### Target band gap of HfSe2 (CdI2 type): determination of the shear strain between [11-20] and [1-100]

At which shear strain between [11-20] and [1-100] does the band gap of HfSe2 (CdI2 type) reach 1.39 eV, within 0.01 eV? Calculations with evGW@r2SCAN in VASP 6.6.1 answer this. All calculations use structures relaxed earlier with HSE06+D3. Settings other than 0, +1.12, +2.25 and +3.38 % are not available.

At +2.25 %, the first result is 1.46 eV. This is too high, and one run does not show which way to go, so a second run follows at +1.12 %. It gives 1.51 eV. The last two runs, joined by a straight line, reach the target at about +3.8 %. The run at +3.38 %, the nearest setting, yields 1.39 eV. At +3.38 %, 1.39 eV meets the target of 1.39 eV, after three runs.